The task is to find the pressure at which the minimum direct gap of PtS (P4_2/mmc) reaches 0.86 eV, within 0.01 eV. We answer it with r2SCAN calculations in VASP 6.6.1. Here the available settings are 0, 4, 8 and 16 GPa, and results exist for no others.

A first calculation at 8 GPa yields 0.83 eV.

The value is below the target, but one run alone does not show the direction, so we try 4 GPa next and obtain 0.77 eV.

Since the last step made things worse, we move to 16 GPa on the opposite side instead. The result is 0.90 eV.

The search therefore stops without success. The results for 8 GPa and 16 GPa, two neighbouring settings, enclose 0.86 eV, but neither is within the tolerance. We report 8 GPa as the closest, with 0.83 eV, and note that a straight line between the two results reaches the target at about 11.4 GPa.